Target: a lattice parameter a of 4.359 Å for NaMgAs (P4/nmm), within 0.004 Å. Parameter: pressure. Method: PET-OMAD-S in UPET. Calculations are available only at the following settings: 0, 0.5, 1 and 2 GPa.

A first calculation at 0 GPa yields 4.377 Å.

Pressure usually shortens the lattice parameters, and the value so far is too high. The next run accordingly uses 0.5 GPa and yields 4.357 Å. The deviation from the target is within the tolerance, which ends the search.